**InGaZnO4 (R3m): finding the biaxial strain in the (0001) plane that gives the wanted volume per atom**

We want the biaxial strain in the (0001) plane that brings the volume per atom of InGaZnO4 (R3m) to 11.910 Å³, give or take 0.020 Å³. Calculations with PBEsol, run in the unnamed code, are used to find it. Runs can only be done at -2, -1, 0, +1 and +2 %. Nothing in between is available.

At 0 % the calculation returns 11.669 Å³. +2 % was chosen next because stretching a crystal usually gives it more volume and the last value was too low. It comes out at 11.902 Å³. Inside the tolerance, so no further runs are needed. Two runs in all.